## Matching the surface energy to a target across films that contain manganese

Among 10 films that contain manganese, which reaches a surface energy of 0.517 J/m² to within 0.050 J/m²? VASP 6.6.1 calculations with PBE, one candidate at a time, will tell. Earlier calculations give the following mean nearest-neighbour distances for the candidates.

```
candidate       crystal structure    film  mean nearest-neighbour distance (Å)
MnSb4(110)                   C2/m   3.9 Å                                2.673
Mn2SiGe(100)                 P2_1   4.6 Å                                2.411
MnZn3(0001)              P6_3/mmc   8.7 Å                                2.672
LaMnSi2(001)                 Cmcm   4.0 Å                                2.568
MnPtSb(110)          half-Heusler   4.4 Å                                2.568
MnSi(001)                   P2_13   6.8 Å                                2.349
MnNiTe2(10-10)              P-3m1   3.5 Å                                2.678
Na2MnCl4(010)                Pbam  18.1 Å                                2.593
MnCdTe2(10-10)              P-3m1   3.7 Å                                2.867
MnGa(110)                  P4/mmm  15.3 Å                                2.630
```

Guide for the choice: in earlier results for films that contain manganese, the surface energy was mostly lower where the mean nearest-neighbour distance was larger. The first candidate is MnSi(001), with a surface energy of 2.060 J/m². Too high, so next comes a crystal with a larger mean nearest-neighbour distance: MnNiTe2(10-10), at 2.678 Å. It gives 0.401 J/m². A straight line through the last two results gives a target mean nearest-neighbour distance of about 2.655 Å. MnZn3(0001), at 2.672 Å, is the closest one left and yields 0.981 J/m². The result is above the target. We move to a larger mean nearest-neighbour distance and take MnSb4(110) (2.673 Å), which gives 0.542 J/m². The crystal fits the target 0.517 J/m². The search is finished.